# Zr2HfTiSe8 (P2/m): finding the right biaxial strain in the (100) plane for a target mean nearest-neighbour distance

This search looks for the biaxial strain in the (100) plane that brings the mean nearest-neighbour distance of Zr2HfTiSe8 (P2/m) to 2.632 Å (tolerance 0.001 Å). Calculations use rev-vdW-DF2 in VASP. The available settings are limited to -1, -0.5, 0, +0.5 and +1 %, and the answer must be sought among these.

The first run, at 0 %, gives 2.634 Å. -1 % is the next setting to try, since the current value is too high and stretching a crystal usually moves its atoms apart. It comes out at 2.628 Å.

A straight line through the last two runs hits the target at about -0.33 %. The nearest available setting is -0.5 %, which gives 2.631 Å. That is within the tolerance, so the search stops here after three runs.